Finding a target density among crystals of space group P4/mmm

The task is to find, among 9 crystals of space group P4/mmm, one with a density of 4.705 g/cm³, to within 0.400 g/cm³. Each candidate is calculated separately with LDA in Quantum ESPRESSO 7.5. The mean atomic mass of each candidate is already known and is listed in the table below.

| candidate | mean atomic mass (u) |
|---|---|
| FePt | 125 |
| TaCo2Cu | 91 |
| Ga2InCu | 79 |
| FePd | 81 |
| KLiPb2Cl6 | 67 |
| FeNi | 57 |
| TaWC2 | 97 |
| SrCaO2 | 40 |
| MgCdO2 | 42 |

Within crystals of space group P4/mmm, the density has mostly been higher where the mean atomic mass is higher, according to earlier results. This rule, limited to crystals of space group P4/mmm, steers the choice of candidates.

1. The first calculation, for MgCdO2, gives a density of 6.251 g/cm³.
2. That is too high, so the next candidate has a lower mean atomic mass: SrCaO2, with 40 u. It gives 4.486 g/cm³.

With this result the search is complete, and this is the crystal that was looked for.